Crystals that contain germanium: a search by minimum direct gap

Among 13 crystals that contain germanium, which one has a minimum direct gap of 2.1 eV, within 0.1 eV? I find out with PBEsol calculations in the unnamed code, one crystal at a time.

Before starting, I list the formation energy of the candidates, which earlier calculations have already provided.

```
candidate    structure  formation energy (eV/atom)
Ge3TeSeS          P3m1                      -0.192
GeSnTe2             Cm                      -0.186
Ti2SiGeO8        I-4m2                      -2.575
Si7Ge               Pm                       0.014
Ge3PbO8           Cmmm                      -1.455
Zr2TiGeO8         Cmm2                      -2.886
ZrTiGe2O6         Pmm2                      -2.265
ZrTiGe2O6         I4mm                      -2.264
Zn2SiGeAs4         I-4                      -0.150
SiGe5N8            I-4                      -0.276
Sr2ZrGeO6         Amm2                      -2.820
ZrGeO4            C2/m                      -2.523
MgGeAsP     I2_12_12_1                      -0.261
```

I choose the candidates using a trend from earlier results: among crystals that contain germanium, the minimum direct gap is mostly smaller where the formation energy is higher.

1. My first calculation is for ZrGeO4, which gives 3.8 eV.
2. This is too high, so I take a crystal with a higher formation energy next: MgGeAsP, whose formation energy is -0.261 eV/atom. It gives 1.2 eV.
3. This is too low, so I take a crystal with a lower formation energy next: Ge3PbO8, whose formation energy is -1.455 eV/atom. It gives 0.3 eV.
4. This does not follow the rule of thumb: the result for Ge3PbO8 is further from the target. So formation energy is not everything, and the search goes on. I need a higher value, so I go to a crystal with a lower formation energy. For ZrTiGe2O6 (Pmm2), with -2.265 eV/atom, I get 2.1 eV.

This is the crystal I was looking for, so the search ends after four runs.